## The biaxial strain in the (111) plane that gives BP (zinc blende) a chosen volume per atom

For BP (zinc blende), the volume per atom depends on biaxial strain in the (111) plane. The aim is a value of 10.779 Å³, within 0.050 Å³. The calculations are done with r2SCAN in GPAW 26.7.0. The settings at which a calculation may be performed are restricted to -4.5, -3, -1.5 and 0 %.

A first calculation at 0 % gives 11.678 Å³. So far the result was too high. It is known that stretching a crystal usually gives it more volume. That pointed to -1.5 % as the next setting. The run gave 11.363 Å³.

A straight line through the last two runs reaches the target at about -4.3 %. The nearest available setting is -4.5 %. It gives 10.747 Å³. This is within the tolerance. The search ends here.

The table below lists every run. The runs appear in the order in which they were made.

| strain (%) | volume per atom (Å³) |
|---|---|
| 0 | 11.678 |
| -1.5 | 11.363 |
| -4.5 | 10.747 |